**Ti8Si5Ge3 (P2/m): volume per atom against strain along [001] under uniaxial stress**

We look for the strain along [001] under uniaxial stress at which Ti8Si5Ge3 (P2/m) has a volume per atom of 14.747 Å³. A deviation of up to 0.006 Å³ is accepted. Each run is a PBEsol calculation with the unnamed code. Runs are only possible at 0, +1, +2 and +3 %.

The first run, at 0 %, gives 14.718 Å³.

So far the result is too low. From physics, stretching a crystal usually gives it more volume. The next setting is chosen on the side this points to. +1 % gives 14.751 Å³. That is close enough to 14.747 Å³. We stop after two runs.